Which of 8 films that contain oxygen has an electron affinity of 1.77 eV, within 0.09 eV? The electron affinity is calculated with HSE06 in the unnamed code, one candidate at a time. Structure relaxation was done separately, with PBE, ahead of the calculations reported here. The table below shows each candidate's band gap, as found in earlier calculations.

```
candidate        crystal structure    film  band gap (eV)
MgO(110)                 rock salt  10.5 Å            3.4
Mg2ZnO3(001)                  Immm  13.6 Å            2.9
PbSbClO2(100)                 Cmcm  11.4 Å            2.7
MgSnO3(11-20)                  R-3   8.0 Å            2.8
ScAlMgO4(11-20)                R3m   4.9 Å            4.7
NbAlO4(100)                   C2/m  17.5 Å            4.7
KBrO3(11-20)                   R3m  18.1 Å            5.6
MgZn2O3(010)                  Imm2   9.8 Å            3.3
```

For films that contain oxygen, earlier data suggest the band gap and the electron affinity mostly move in opposite directions: a larger band gap usually means a smaller electron affinity. This steers the search. We start with MgSnO3(11-20). Its electron affinity comes out at 5.04 eV. Too high, so the next pick has a larger band gap. That is KBrO3(11-20), at 5.6 eV, and it comes out at 1.73 eV. That is a match, which ends the search after two runs.